The question here is which pressure gives SrCaSn2O6 (P4/mmm) a mean nearest-neighbour distance of 2.199 Å, within 0.001 Å. It is answered by a series of AM05 calculations in SIESTA. Calculations are available only at the settings 0, 1.5, 3 and 6 GPa.

A first calculation at 3 GPa gives a value of 2.186 Å. It is established that pressure usually brings the atoms closer together. Since the value so far is too low, the search moved to 0 GPa, where the calculation gave 2.200 Å.

This is close enough to the target of 2.199 Å, and the search stops. If the results are interpolated, the setting that gives exactly 2.199 Å is about 0.21 GPa.